Search among 13 crystals that contain tantalum for a Debye temperature of 716.6 K, tolerance 20.0 K. Method: MACE-MPA-0 in MACE, one candidate per run. Candidates and their known mean atomic mass:

```
candidate   structure  mean atomic mass (u)
TaCo6W          P-6m2                  89.8
TiTa3C4         Pm-3m                  79.8
TaCo6Ge6       P6/mmm                  74.6
TaWC2          P4/mmm                  97.2
TaSi5C6          P3m1                  32.8
TaNbCo4         F-43m                  84.9
TaBO4        I4_1/amd                  42.6
Hf3Ta2Al3    P6_3/mcm                 122.3
Ta2VMoC2         P3m1                  88.8
ScTaO4           Pbcn                  48.3
Zr6HfTaSi8         Pm                  70.7
Ca2LaTaO6        C2/m                  49.6
Ta5Nb           P-3m1                 166.3
```

In earlier results for crystals that contain tantalum, mean atomic mass and Debye temperature mostly move in opposite directions. A higher mean atomic mass points to a lower Debye temperature. The next candidate is picked on that basis.

First candidate: TiTa3C4. Its Debye temperature is 637.6 K. Too low. Next is a crystal with a lower mean atomic mass: Zr6HfTaSi8, at 70.7 u. It gives 499.8 K. The result for Zr6HfTaSi8 moved away from the target, against the rule of thumb. The mean atomic mass does not decide alone. The search continues. Since the result is below the target, the next candidate was TaBO4, with a lower mean atomic mass of 42.6 u. This gave 704.3 K. That matches the target of 716.6 K. This is the crystal sought.